Out of 10 crystals of space group Pm that contain selenium, we want the one with a band gap of 0.57 eV, within 0.04 eV. Calculations use PBEsol in GPAW and treat one candidate at a time. Before starting, it helps to collect what earlier calculations tell us about the formation energy of each candidate:

```
candidate      formation energy (eV/atom)
Ta3NbSe6                           −0.831
GaTlTeSe                           −0.420
Zn2Cd2TeSe3                        −0.538
Pb4TeSeS2                          −0.451
GaAgTeSe                           −0.191
Pt2TeSeS2                          −0.390
Mg3Zn3TeSe3S2                      −0.909
GaAgSeS                            −0.285
Na10In2Se7S                        −0.980
Zr2Sn2Te3SeS4                      −0.753
```

Previous results for crystals of space group Pm that contain selenium indicate that the band gap is mostly smaller when the formation energy is higher. That helps us choose among the candidates.

Our first candidate, Zr2Sn2Te3SeS4, gives 0.00 eV.

As the value falls short of the target, the next candidate is chosen with a lower formation energy. This is Na10In2Se7S (−0.980 eV/atom), which yields 1.49 eV.

Drawing a straight line through the last two results, we expect the target at a formation energy of roughly −0.840 eV/atom. We take Ta3NbSe6 (−0.831 eV/atom) and obtain 0.00 eV.

A linear estimate from the last two points suggests a formation energy near −0.888 eV/atom. The closest remaining candidate is Mg3Zn3TeSe3S2, at −0.909 eV/atom, which gives 1.11 eV.

At this point the search has to stop. We were aiming for 0.57 eV, and the rule we followed, together with what the calculations gave, narrows the formation energy to between −0.909 eV/atom and −0.831 eV/atom. No untried candidate sits in that interval. Of all four runs, the one for Mg3Zn3TeSe3S2 came nearest, at 1.11 eV.